# Selection among crystals that contain gallium by minimum direct gap

Target: minimum direct gap = 2.274 eV ± 0.100 eV. Candidates: 13 crystals that contain gallium. Method: PBE0 in VASP, one candidate per run. The geometries were taken from a prior relaxation with r2SCAN.

Known mean atomic mass of the candidates:

```
candidate	structure	mean atomic mass (u)
AlGaIn3N5	R3m	51
Ga2O3	Pbcn	37
Ga5As3P2	Imm2	64
Y3ScGa2N6	C2/m	45
AlGaIn3Sb5	R3m	105
GaAs	Pa-3	72
AlGaIn3P5	R3m	60
Al3GaP4	Cm	34
AlGa3InSb5	R3m	96
GaInS3	R3c	56
Ga4SbP3	Amm2	62
GaB3P4	Cm	28
GaInSb2	R3m	107
```

The choice is guided by earlier results for crystals that contain gallium, in which a higher mean atomic mass was mostly accompanied by a smaller minimum direct gap.

The first run, on GaInSb2, yields 0.744 eV. Too low. Next: GaAs, with a lower mean atomic mass (72 u). Result: 0.696 eV. Deviation: the result for GaAs lies further from the target, although its mean atomic mass suggested otherwise. The mean atomic mass is not decisive by itself. The search is continued. Since the value lies below the target, Ga2O3 is chosen for its lower mean atomic mass of 37 u. It yields 5.143 eV. A linear estimate gives about 60 u for the mean atomic mass required. Among the candidates not yet calculated, AlGaIn3P5 is closest at 60 u. Its result is 2.297 eV. This is the crystal sought. The search is complete after four runs.